For Ti7NbC4 (R3m), we look for the biaxial strain in the (10-10) plane that brings the strain normal to the plane to -0.8 %, within 0.2 %. Each setting is calculated with PBE, using Quantum ESPRESSO. Possible runs are restricted to the settings -2.4, -1.2, +1.2 and +2.4 %.

At -1.2 % the result is 1.0 %. So far the result is too high. From physics we know that a crystal that is stretched in a plane usually gets thinner across it. Following that, the next run is at +1.2 %, which gives -0.9 %. With this, the target -0.8 % is met within the tolerance. The search is complete.